Among 10 crystals that contain carbon, the one with a bulk modulus of 208.75 GPa, within 4.00 GPa, is sought. The bulk modulus is calculated for one candidate at a time with PET-MAD-S 1.6 in UPET 0.3.1. For each candidate, the formation energy has been obtained in earlier calculations. These values are collected in the table below.

```
candidate          formation energy (eV/atom)
ZrHf2WC4 (C2/m)                        -0.826
Ti3CN2 (Cmmm)                          -1.705
Zr6CN5 (P-3m1)                         -1.846
SiGe4C7 (Cm)                            0.828
ZrV3C4 (R-3m)                          -0.642
TaWCN (Cm)                             -0.638
Nb6C2N (P312)                          -0.752
TaNb2Si3C6 (P3m1)                      -0.126
ZrSi2C3 (P6_3mc)                       -0.105
V2WCN2 (P3m1)                          -0.889
```

Candidates were chosen with reference to earlier results for crystals that contain carbon, which show that a higher formation energy mostly goes with a lower bulk modulus.

The calculation for ZrV3C4, chosen as the first candidate, gives 237.87 GPa. A crystal with a higher formation energy is required because the result lies above the target. TaNb2Si3C6, with a formation energy of -0.126 eV/atom, is calculated next and gives 206.83 GPa. This crystal is thus the one sought, and no further candidates were calculated. In total, two runs were made.